## Effect of biaxial strain in the (110) plane on the volume per atom of TiN (rock salt)

At which biaxial strain in the (110) plane does the volume per atom of TiN (rock salt) equal 9.687 Å³, within 0.030 Å³? The question is answered by PET-MAD-S 1.6 calculations in UPET 0.3.1. Runs are restricted to the settings -2, -1, 0, +1 and +2 %.

Starting at 0 %, the calculation gives 9.540 Å³.

At this stage the result was too low. It is known that stretching a crystal usually gives it more volume. Accordingly, the search moved to +1 %, where the calculated value was 9.667 Å³.

This result lies within the tolerance, and the search ended.